For Ge4SnTe4Se (R3m), we look for the biaxial strain in the (0001) plane at which the band gap equals 0.71 eV within a tolerance of 0.02 eV. The answer is found by running rVV10 calculations in the unnamed code at several settings. The settings available for runs are -2.4, -1.2, 0, +1.2 and +2.4 %, and each run uses exactly one of them.

Starting at 0 %, the value obtained is 0.61 eV.

Because the value falls short of the target and the right direction cannot be told from a single run, a second run is placed at −1.2 %, with the result 0.49 eV.

A linear estimate from the last two runs places the target near +1.0 %, so the next run is made at the nearest available setting, +1.2 %. It yields 0.66 eV.

According to a linear estimate based on the last two runs, the target is reached at about +1.9 %. The nearest available setting is +2.4 %, where the result is 0.72 eV.

That result lies close enough to the target of 0.71 eV, and no further runs were needed.